Calculations with PBEsol in Quantum ESPRESSO are used to find the pressure at which GaAs (zinc blende) has a lattice parameter a of 5.53 Å, to within 0.01 Å. Calculations are available for 0, 1.5, 3 and 6 GPa only.

At 0 GPa, the first run yields 5.66 Å. It is known that pressure usually shortens the lattice parameters. As the current value is too high, 3 GPa is run next and gives 5.59 Å. The target is estimated at about 5.6 GPa by a straight line through the last two points. A run at 6 GPa, the nearest available setting, gives 5.52 Å. This is within the tolerance, and the search is ended.